I searched 9 crystals of space group P2/m that contain nitrogen for a formation energy of -1.8004 eV/atom within 0.0400 eV/atom. The formation energy of each candidate was computed individually with PET-OMat-S in UPET.

For each candidate, the mean nearest-neighbour distance was already available from earlier calculations. These values are as follows.

```
candidate   mean nearest-neighbour distance (Å)
ZrTi2VN4                                 2.1351
Hf2TiN3                                  2.2073
Li4LaNbN4                                2.0549
YScGaInN4                                2.2294
YScB2N4                                  1.8575
Li4YNbN4                                 2.0592
Zr2Hf3CrN6                               2.2116
Li4ScNbN4                                2.0500
ZrHfN2                                   2.2620
```

Among crystals of space group P2/m that contain nitrogen, a larger mean nearest-neighbour distance has mostly gone with a lower formation energy in earlier results. This guided the choice of candidates.

I began with Li4ScNbN4, which gave -1.0320 eV/atom. This is too high, so I turned to a crystal with a larger mean nearest-neighbour distance: YScGaInN4, whose mean nearest-neighbour distance is 2.2294 Å. It gave -0.7951 eV/atom. With YScGaInN4, the value moved away from the target instead of toward it, so the mean nearest-neighbour distance cannot be the only factor. With the result too high, a larger mean nearest-neighbour distance was called for, and ZrHfN2 (2.2620 Å) came next, giving -1.8210 eV/atom. That places the crystal within the tolerance, and the search among the candidates ended there.